Here, 10 single layers are candidates for an electron affinity of 4.916 eV, with a tolerance of 0.090 eV. Their electron affinities are calculated singly with HSE06, run in VASP 6.6.1, until one fits. The crystal structures used here had previously been relaxed with PBE.

Earlier calculations provide the band gap of each candidate, as listed below.

```
candidate   band gap (eV)
GaInS2              2.780
VReS4               1.730
SiC                 3.335
CdHgBr4             3.249
In2ICl              2.645
Pb3BrCl5            3.980
ZrHf3Se8            1.268
GeSn2Se6            1.128
Ga2In2TeS3          1.951
AuI                 3.135
```

Earlier results for single layers show that those with a larger band gap mostly have a smaller electron affinity, and this guides the choice among the candidates. The first calculation, for In2ICl, yields 2.541 eV. The last result lies below the target, which points to a crystal with a smaller band gap. GeSn2Se6, at 1.128 eV, produces 5.306 eV. Linear estimation gives a band gap of about 1.342 eV for the target. Among the candidates left, ZrHf3Se8 lies nearest at 1.268 eV, and its result is 4.852 eV. That matches the target of 4.916 eV, so this crystal is the one being looked for.